We search for the thickness of a film with (001) faces at which the work function of FeNi (Pmma) reaches 4.624 eV within 0.004 eV, using PBEsol calculations in the unnamed code. The available settings are limited to 4.3, 8.6, 12.9 and 17.2 Å.

The search begins at 4.3 Å, which gives 4.707 eV. The result at the extreme setting exceeds the target, which leaves settings on a single side. Of these, 12.9 Å is the next to run, and it returns 4.645 eV. We extend the step to 17.2 Å, since the last change is in the right direction but insufficient. The result is 4.623 eV. This value is within the tolerance, which ends the search.